# Share of Co replaced by Ir needed for a chosen mean nearest-neighbour distance in AlCo (CsCl type)

We look for the share of Co replaced by Ir at which AlCo (CsCl type) has a mean nearest-neighbour distance of 2.4663 Å, within 0.0070 Å. The runs use PBEsol in GPAW 26.7.0. The search is limited to 0, 33.3, 66.7 and 100 %. Runs at other settings are not possible.

Starting at 66.7 % yields 2.5192 Å.

The result is above the target. A single run cannot tell the direction, so the next one is at 33.3 %. It gives 2.4701 Å. That matches 2.4663 Å within the tolerance, and the search is done.